# Screening crystals of space group P-4m2 that contain fluorine by bulk modulus

The question is which of 8 crystals of space group P-4m2 that contain fluorine has a bulk modulus of 25.1 GPa, within 4.0 GPa. The bulk modulus is calculated with PET-MAD-S 1.6 in UPET, one candidate at a time.

Earlier calculations already give the mean nearest-neighbour distance of every candidate. They are listed below.

```json
[
  {"candidate": "Ni2NF", "mean nearest-neighbour distance (Å)": 1.87},
  {"candidate": "Ba2CdSe2F2", "mean nearest-neighbour distance (Å)": 2.66},
  {"candidate": "Co2NF", "mean nearest-neighbour distance (Å)": 1.85},
  {"candidate": "Sr2CdSe2F2", "mean nearest-neighbour distance (Å)": 2.57},
  {"candidate": "ZrHfN2F2", "mean nearest-neighbour distance (Å)": 2.23},
  {"candidate": "Ba2HI2F", "mean nearest-neighbour distance (Å)": 3.00},
  {"candidate": "Cu2NF", "mean nearest-neighbour distance (Å)": 1.93},
  {"candidate": "Ca2CdSe2F2", "mean nearest-neighbour distance (Å)": 2.48}
]
```

For crystals of space group P-4m2 that contain fluorine, earlier results show a lower bulk modulus mostly in those with a larger mean nearest-neighbour distance. The search follows this.

Sr2CdSe2F2 comes first. The calculation gives 53.6 GPa. The result is above the target, so I took Ba2CdSe2F2, with a larger mean nearest-neighbour distance of 2.66 Å. It gives 46.1 GPa. The last two results give a linear estimate of about 2.91 Å for the mean nearest-neighbour distance. Among the remaining candidates, Ba2HI2F is nearest at 3.00 Å. It gives 27.5 GPa. This crystal is the one being sought, so the search ends after three runs.